## Selecting from crystals of space group Cm that contain oxygen by formation energy

Among 10 crystals of space group Cm that contain oxygen, we look for a formation energy of -0.9563 eV/atom, allowing 0.0100 eV/atom. Candidates are calculated one after another with rVV10 in VASP 6.6.1. Each candidate's mean atomic mass is already available, as shown below.

```
candidate	mean atomic mass (u)
GePb3O4	94.78
GeSn3O4	61.59
CuSnO2	53.56
SnPbO2	89.48
GeSnO2	55.83
Cu3GeO4	40.91
CdSnO2	65.78
Ge3Sn5O8	58.71
Cd5Ge3O8	56.75
Zn5Ge3O8	42.05
```

Since earlier results for crystals of space group Cm that contain oxygen mostly pair a higher mean atomic mass with a lower formation energy, we choose candidates accordingly.

Our first calculation, for GeSn3O4, yields -1.3042 eV/atom.

The value is too low, and Cu3GeO4, having a lower mean atomic mass of 40.91 u, is therefore examined. It gives -0.7361 eV/atom.

The last two results point, on a straight line, to a mean atomic mass of about 48.93 u. The nearest remaining crystal is CuSnO2, with 53.56 u, giving -0.9582 eV/atom.

With this result the crystal meets the target of -0.9563 eV/atom, and we stop after three runs.